## Searching crystals of four elements for a wanted Young's modulus

Question: which of the 8 crystals of four elements reaches a Young's modulus of 57.59 GPa, within 5.00 GPa? It is answered by calculating one candidate at a time with r2SCAN+D3(BJ) in the unnamed code.

Earlier calculations give the following values of formation energy for the candidates.

```
candidate	structure	formation energy (eV/atom)
ScSbTeSe2	R3m	-0.9289
Mg2TiSiO6	R3	-3.1196
Al4TeSeS2	P3m1	-0.7818
La2AlGaO6	C2/m	-3.3465
AsPN2F4	Cm	-1.5102
LaYI2O2	Imma	-3.1873
Ga4Te2SeS	Cm	-0.5597
WMoSe2S2	P-6m2	-0.8303
```

Guide for the choice: in earlier results for crystals of four elements, the Young's modulus is mostly lower where the formation energy is higher.

1. Starting with Ga4Te2SeS, the result is 41.39 GPa.
2. Below the target: a lower formation energy is needed, and Al4TeSeS2, at -0.7818 eV/atom, gives 47.48 GPa.
3. By a linear estimate from the last two results, the target lies at a formation energy near -1.1505 eV/atom. Closest among the rest is ScSbTeSe2, at -0.9289 eV/atom, which gives 62.04 GPa.

That matches the target of 57.59 GPa, and the search stops after three runs.